The aim is to find the strain along [100] under uniaxial stress at which YHfCoNi (Pmc2_1) has a mean nearest-neighbour distance of 2.6104 Å, within 0.0009 Å. Each run is a PET-MAD-S 1.6 calculation in UPET 0.3.1. Runs are possible at 0, +0.8, +1.6 and +2.4 % only.

The first run, at 0 %, gives 2.6077 Å. The result so far is too low, and stretching a crystal usually moves its atoms apart. This points to +0.8 %. Result: 2.6120 Å. No setting meets the tolerance. 0 % and +0.8 % are neighbours and bracket the target of 2.6104 Å, but neither result is close enough. The closest is +0.8 %, with 2.6120 Å. Linear interpolation between the two reaches 2.6104 Å at about +0.50 %.